Among 9 crystals of space group P2 that contain tin, a crystal with a volume per atom of 16.02 Å³ (tolerance 0.50 Å³) is sought. Candidates are calculated one after the other with r2SCAN using VASP.

Each candidate is listed with its mean atomic mass, which is known beforehand.

| candidate | mean atomic mass (u) |
|---|---|
| Hf3SnSe8 | 107.2 |
| Si2GeSn3O12 | 37.6 |
| Hf3SnS8 | 75.9 |
| InAu9Sn2 | 177.1 |
| Cu5Au5Sn2 | 128.3 |
| Hf3SnO8 | 65.2 |
| CuAu3Sn2Sb2 | 141.9 |
| SiSn3O8 | 42.7 |
| Si3SnO8 | 27.6 |

Among crystals of space group P2 that contain tin, those with a higher mean atomic mass have mostly been found to have a larger volume per atom as well. The choice is guided accordingly.

For Hf3SnSe8, the first candidate, a volume per atom of 25.38 Å³ is calculated. Since the result is too high, a lower mean atomic mass is required. The candidate Si2GeSn3O12 (37.6 u) gives 15.79 Å³. This crystal is accordingly taken as the one that was looked for, and no further crystals are examined.